The question was at which biaxial strain in its plane the mean nearest-neighbour distance of SnSe2 (single layer) reaches 2.714 Å, to within 0.002 Å. I've tried to answer it with SevenNet-0+D3(BJ) calculations in SevenNet. The set-up only allows runs at -1.2, 0, +1.2 and +2.4 %, so I can't check any intermediate values.

At 0 %, the starting point, the result was 2.724 Å. Because stretching a crystal usually moves its atoms apart, a value that is too high tells you which side of the range to search. I therefore went to -1.2 % and got 2.714 Å. That falls within the tolerance, so no further runs were needed.